We look for a crystal with an elastic constant C44 of 133.5 GPa, give or take 5.0 GPa, among 12 crystals with the cubic perovskite structure. The calculations use LDA in VASP 6.6.1 and are done for one candidate at a time. We start from known values. The formation energy of each candidate has been calculated before, and the table shows the results.

| candidate | formation energy (eV/atom) |
|---|---|
| NaMoO3 | −2.4070 |
| PbTiO3 | −2.6740 |
| SrZrO3 | −3.6563 |
| SrGeS3 | −0.9213 |
| YAlO3 | −3.6835 |
| PbZrO3 | −2.7809 |
| ZrSnO3 | −2.6694 |
| RbAgF3 | −2.0625 |
| TiBiO3 | −2.3822 |
| NaMoSe3 | −0.2530 |
| TiSnO3 | −2.5852 |
| TiGeO3 | −2.3627 |

Earlier calculations on crystals with the cubic perovskite structure show that the elastic constant C44 mostly decreases as the formation energy increases. This rule, which we apply only to crystals with the cubic perovskite structure, guides the choice.

A calculation for SrGeS3 comes first and yields 24.4 GPa.

Since the value is too low, we look for a lower formation energy. SrZrO3, at −3.6563 eV/atom, gives 75.3 GPa.

We are below the target, so we move to YAlO3, with a lower formation energy of −3.6835 eV/atom. Its result is 160.8 GPa.

After three runs, the search ends without finding the crystal. The rule we followed and the values already computed point to a formation energy somewhere between −3.6835 eV/atom and −3.6563 eV/atom. None of the remaining candidates lies in that window. Of all the results, that of YAlO3 came closest, at 160.8 GPa.